**Reaching a chosen in-plane stress in WMoO6 (P2_1) by adjusting the biaxial strain in the (001) plane**

This work finds, by PBEsol calculations with VASP, the biaxial strain in the (001) plane for which the in-plane stress of WMoO6 (P2_1) equals -2.2 GPa to within 0.3 GPa. We considered exclusively the values -2, -1, +1 and +2 %.

Initially, at +1 %, the value is 1.3 GPa. The value so far is too high. Since more stretching needs more tensile stress, the next run uses -2 % and gives -2.3 GPa. Agreement with the target of -2.2 GPa is within the tolerance, which concludes the search after two runs. An interpolation between the runs places the exact value of -2.2 GPa near -1.92 %.